Goal: an electron affinity of 3.775 eV, within 0.060 eV. Candidates: 13 films that contain sulfur. Method: HSE06 in VASP, one candidate per run. Geometry: relaxed with PBEsol before the calculations shown here. We already know the band gap of every candidate from earlier calculations. Here they are.

```
candidate	crystal structure	film	band gap (eV)
Pb4Se3S(110)	P4/mmm	15.1 Å	1.2
Al2CS(11-20)	R3m	6.9 Å	1.9
KHS(010)	P2_1/m	12.2 Å	4.2
Pb6SeS5(10-10)	P-3m1	7.3 Å	1.5
PdSeS(010)	Pca2_1	17.6 Å	0.5
Mg4TeSeS2(11-20)	P3m1	4.2 Å	4.0
ZnHgSeS(11-20)	P3m1	6.0 Å	2.5
Ge2TeS(11-20)	R3m	8.0 Å	1.2
ZnHgS2(11-20)	–	8 Å, S at the surface	2.4
GeS2(110)	I-42d	7.9 Å	3.0
Zn3Cd2Se2S3(11-20)	R3m	4.0 Å	3.5
Mg5TeS4(100)	I-4m2	6.2 Å	2.7
Mg2TeS(11-20)	–	9 Å, S at the surface	3.6
```

For films that contain sulfur, a larger band gap mostly means a smaller electron affinity. We use this to choose the next candidate.

For Mg2TeS(11-20), the first candidate, the electron affinity is 3.037 eV. The result is below the target. Next: a crystal with a smaller band gap, namely ZnHgSeS(11-20) (2.5 eV). Result: 3.792 eV. This is the crystal we wanted. It took two runs.